At which biaxial strain in the (100) plane does Cd3Hg2Te5 (R3m) reach an in-plane stress of 1.08 GPa, within 0.10 GPa? This is answered with PBE calculations in VASP. Only the settings -2, -1, +1 and +2 % are available for calculation.

The search starts at -2 %, which gives -1.23 GPa. The last result was too low. The relevant physical fact is that more stretching needs more tensile stress. Accordingly, +1 % was chosen next. This run gave 0.54 GPa. A linear estimate gives about +1.9 %. The nearest setting that can be used is +2 %. It gives 1.12 GPa. The target is met within the tolerance. The search ends with this run.